# The minimum direct gap of InCl (Cmcm) and the thickness of a film with (001) faces needed to reach a given value

We now ask at which thickness of a film with (001) faces the minimum direct gap of InCl (Cmcm) reaches 1.74 eV, to within 0.02 eV, and we answer this with calculations using PBEsol in GPAW 26.7.0. Before these calculations were made, the crystal structures had been relaxed with a different method, r2SCAN. The only settings at which we can run the calculation are 6.7, 9, 11.2 and 13.4 Å.

The search opens with a run at 9 Å, which gives 2.01 eV. Since the result is too high and one point does not reveal the direction, we try 6.7 Å next and obtain 2.13 eV. The last step went the wrong way, so we turn to the other side, to 11.2 Å. It gives 1.87 eV. The last step went in the right direction but not far enough, so we move further on, to 13.4 Å. It gives 1.73 eV. Since this is within the tolerance of the target, the search ends at this point.